Calculations with LDA in the unnamed plane-wave code are run on one candidate at a time to find which of 9 crystals that contain nickel has a density of 12.633 g/cm³, within 0.300 g/cm³.

Each candidate's mean atomic mass is known in advance:

```
candidate              mean atomic mass (u)
ZrNi5 (F-43m)                          64.1
NiPt2IrSi2 (R-3m)                     116.2
NiCu7Ag2Ir2 (Pmm2)                     92.0
MnCoNi3Pt3 (P-4m2)                    109.4
CoNiSi (half-Heusler)                  48.6
MnNiS2 (Fd-3m)                         44.4
Mn4Co3Ni (P4/mmm)                      56.9
MnAlNiIr (Pmmm)                        83.2
MnNi6O8 (Fm-3m)                        35.7
```

For crystals that contain nickel, earlier data link a higher mean atomic mass to a higher density in most cases, and this steers the selection.

The first candidate is MnAlNiIr, with a density of 11.178 g/cm³. The result falls short, so a higher mean atomic mass is tried: NiCu7Ag2Ir2, at 92.0 u, gives 12.465 g/cm³. This crystal is the one sought, and the search ends.